**Which value of the strain along [0001] under uniaxial stress gives AlIn4P5 (R3m) the wanted uniaxial stress**

Using GFN1-xTB in tblite, we searched for the strain along [0001] under uniaxial stress at which AlIn4P5 (R3m) has a uniaxial stress of -1.9 GPa, within 0.2 GPa. Only -2, -1, +1 and +2 % are available as settings for the runs.

A first calculation at +2 % yields 1.9 GPa. The current result is too high. Because more stretching needs more tensile stress, the search moved to +1 %, which gave 0.9 GPa.

A straight line through the last two runs reaches the target at about -1.8 %. The nearest available setting is -2 %, which gives -1.8 GPa. The target was -1.9 GPa, and this result is within the tolerance. The search ended after three runs.

The table below lists all runs in the order in which they were made.

```
strain (%)  uniaxial stress (GPa)
2                             1.9
1                             0.9
-2                           -1.8
```